Which biaxial strain in the (10-10) plane gives ZnCd3SeS3 (R3m) the band gap we want?

Using PBEsol in VASP, I look for the biaxial strain in the (10-10) plane at which the band gap of ZnCd3SeS3 (R3m) equals 0.94 eV, within 0.01 eV. I can only run the calculations at 0, +0.8, +1.6 and +2.4 %, so the answer must be picked from these settings.

At 0 %, the first result is 1.00 eV.
My first run already used a setting at one end of the range, and its value came out too high. That leaves only settings on one side, so I try +1.6 % next. It gives 0.88 eV.
By a straight line through the two most recent points, the target lies at about +0.80 %. At +0.8 %, the closest setting I can use, I get 0.94 eV.
That is close enough to 0.94 eV, and the search ends.